## Data for crystals that contain barium: locating a given band gap

This section records a search among 12 crystals that contain barium for one with a band gap of 1.6 eV, with a tolerance of 0.1 eV. Candidates are calculated one after another with HSE06 using VASP.

Values of the formation energy for all candidates, obtained in earlier calculations, are collected in the table below.

| candidate | structure | formation energy (eV/atom) |
|---|---|---|
| Ba2Ca2BiPS | I4mm | -1.388 |
| Ba2BiSbO6 | R-3 | -2.097 |
| BaSbO3 | R-3 | -2.072 |
| Ba2MgO3 | P-3m1 | -2.376 |
| BaAgSeF | P4/nmm | -2.226 |
| Ba2AuAs | Heusler | -1.046 |
| Ba3Se2S | Immm | -2.295 |
| Ba3ZnP2O | P4/mmm | -1.341 |
| BaSrPb4 | P2/m | -0.500 |
| Ba4ZrHfTi2O12 | I4/mmm | -3.383 |
| Ba6GeO8 | Fm-3m | -2.389 |
| Ba3PbO4 | Amm2 | -2.254 |

Earlier results for crystals that contain barium show that those with a higher formation energy mostly have a smaller band gap. This trend, which holds for crystals that contain barium, guides the choice of candidates.

1. The first calculation, for BaSrPb4, yields 0.0 eV.
2. Since the result falls short of the target, Ba2Ca2BiPS is chosen next for its lower formation energy of -1.388 eV/atom. Its value is 1.0 eV.
3. A linear estimate from the last two results places the target at a formation energy of about -1.921 eV/atom. The nearest remaining candidate is BaSbO3, at -2.072 eV/atom, which yields 1.6 eV.

The search therefore ends here, after three runs, with this crystal as the answer.